### Picking a crystal from films that contain phosphorus by its ionisation energy

This page records a search among 12 films that contain phosphorus for an ionisation energy of 5.35 eV (tolerance 0.04 eV). Calculations were done one by one with r2SCAN in VASP.

Earlier calculations already give the band gap for all candidates. Here they are:

| candidate | crystal structure | film | band gap (eV) |
|---|---|---|---|
| B4PN3(010) | Cm | 4.1 Å | 0.465 |
| Ba2PCl(11-20) | R-3m | 6.9 Å | 0.852 |
| In3AsPN(11-20) | P3m1 | 4.0 Å | 1.845 |
| B3P2N(100) | Imm2 | 7.5 Å | 1.236 |
| Al2BAsP2(100) | I-4m2 | 7.3 Å | 0.396 |
| Al2AsP(100) | Pmn2_1 | 3.9 Å | 2.447 |
| Al3Ga2Sb4P(11-20) | R3m | 8.5 Å | 1.030 |
| GaIn2P3(010) | Imm2 | 18.2 Å | 1.414 |
| Al3As2P(11-20) | P3m1 | 4.0 Å | 2.451 |
| AlGaPN(11-20) | P3m1 | 3.5 Å | 2.806 |
| In5Sb2P3(100) | Imm2 | 4.3 Å | 1.798 |
| Ga5Sb2As2P(11-20) | R3m | 6.2 Å | 0.458 |

For films that contain phosphorus, earlier results point to a pattern: a larger band gap usually comes with a higher ionisation energy. That is what I went by here. I began with Al2AsP(100) and got 6.06 eV. Since the result is above the target, I picked In5Sb2P3(100), with a smaller band gap of 1.798 eV. Its result is 5.38 eV. This crystal is the match, and the search is finished after two runs.